The aim is to find, among 15 crystals that contain cadmium, one whose mean nearest-neighbour distance comes to 2.5661 Å, within 0.0400 Å. I ran PBE+D3 in CP2K 2026.2 for one candidate at a time. Here are the candidates with their mean atomic mass, which I had before the search.

| candidate | mean atomic mass (u) |
|---|---|
| MgCdTe2 (I-42d) | 98 |
| CdPbTe2 (P3m1) | 144 |
| CaMgCd2Cl8 (P2/m) | 48 |
| K4CdAs2 (R-3m) | 60 |
| ZnCdSn2O6 (Cm) | 51 |
| Cd5Hg2TeS6 (R3m) | 92 |
| CdHgAsF (P-6m2) | 102 |
| Zn3CdHg2O6 (Cm) | 67 |
| Ca2CdGe (Fmmm) | 66 |
| CdSnN2 (P-4m2) | 65 |
| Mg2CdN2 (P-3m1) | 38 |
| Cd2SbPS6 (Cm) | 57 |
| CdHgSbF (P-6m2) | 113 |
| Zn2CdSnO4 (P4mm) | 53 |
| MgCdAs2O7 (C2) | 36 |

Earlier results show that, among crystals that contain cadmium, a higher mean atomic mass mostly goes with a larger mean nearest-neighbour distance. This guided which candidate I tried next.

The first candidate was CdHgSbF. Its mean nearest-neighbour distance came out as 2.7201 Å.

The result was above the target, so the next run was CdHgAsF, with its lower mean atomic mass of 102 u. It gave 2.5762 Å.

That matches the target of 2.5661 Å within the tolerance, which makes this crystal the one sought. The search took two runs.